We have 9 crystals of four elements. We look for one with an elastic constant C11 of 89.4 GPa, within 9.0 GPa. Each candidate is calculated separately with PET-OMat-S, using UPET.

The table lists the mean nearest-neighbour distance for each candidate. These values come from earlier calculations.

```
candidate    structure  mean nearest-neighbour distance (Å)
Al2Ni2CuPt        P4mm                               2.4968
Pd2Ir2SiGe       P-6m2                               2.5448
LaNdCrGa6        F-43m                               2.6684
Zr2Co2SbP          R3m                               2.4661
Cs2TlAuI6       P4/mmm                               3.1817
Al2Ga2InAs5        R3m                               2.5010
Y2ScInN4          R-3m                               2.3653
Sc2AlGaN4          R3m                               2.1578
Ti3Co3SiGe2        P-6                               2.4232
```

To choose, we look at earlier results for crystals of four elements. There, a lower elastic constant C11 mostly goes with a larger mean nearest-neighbour distance.

The search begins with Pd2Ir2SiGe, which gives 200.6 GPa. This is too high. So we pick a crystal with a larger mean nearest-neighbour distance: LaNdCrGa6, with 2.6684 Å. It gives 144.9 GPa. We are too high. A crystal with a larger mean nearest-neighbour distance should help. Cs2TlAuI6 has 3.1817 Å and gives 24.9 GPa. The results so far and the search rule place the wanted mean nearest-neighbour distance between 2.6684 Å and 3.1817 Å. None of the untried candidates has a mean nearest-neighbour distance in that range. The closest result was that of LaNdCrGa6, at 144.9 GPa. The search ends here after three runs.